The task was to find the biaxial strain in the (0001) plane that brought the mean nearest-neighbour distance of BN (P6_3/mmc) to 1.4858 Å, within 0.0040 Å. Calculations were done with vdW-DF-cx in SIESTA. The available runs covered -2.4, -1.2, 0, +1.2 and +2.4 % and no other settings.

The search began at 0 %, with a result of 1.4585 Å. Because stretching a crystal usually moves its atoms apart, and the value so far was too low, we moved to +1.2 %. It gave 1.4760 Å. A straight line through the last two runs reached the target at about +1.9 %. The nearest available setting was +2.4 %, which gave 1.4935 Å. The target of 1.4858 Å fell between the results of two adjacent settings, +1.2 % and +2.4 %. Neither was within the tolerance, so the search found no setting. The closest result, 1.4935 Å, came from +2.4 %. A linear estimate placed the target near +1.9 %.